We want to know at which share of S replaced by Te the maximum zone-centre vibration frequency of AgCSN (R3m) comes to 2177.39 cm⁻¹, allowing 0.80 cm⁻¹ either way. PET-MAD-S 1.6 calculations in UPET 0.3.1 will tell us. Keep in mind that runs exist for 0, 33.3, 66.7 and 100 % only.

We start at 100 % and get 2179.13 cm⁻¹. Our first run sat at the end of the range of settings, and its value came out too high. Only settings on one side remain, so we try 33.3 % next, which gives 2174.72 cm⁻¹. Drawing a straight line through the last two results, we expect the target at about 74 %. We run at the closest available setting, 66.7 %, and get 2177.20 cm⁻¹. We are within the tolerance now, so the search stops here after three runs.

All runs so far are summarised below, listed in the order in which they were made.

```
share replaced (%),max. vibration at Γ (cm⁻¹)
100,2179.13
33.3,2174.72
66.7,2177.20
```